**Which thickness of a film with (001) faces brings FeB4 (Pnnm) to the desired mean nearest-neighbour distance**

Using PET-OMat-S in UPET, I searched for the thickness of a film with (001) faces at which the mean nearest-neighbour distance of FeB4 (Pnnm) equals 1.747 Å, within a tolerance of 0.001 Å. The calculations can only be carried out at 4.5, 6, 7.5 and 9 Å, so the answer is limited to these settings.

At 6 Å, the first calculation gave 1.737 Å.

The result is too low, but a single run cannot indicate the direction. A second run at 9 Å gave 1.747 Å. With this result the target is met within the tolerance, after two runs.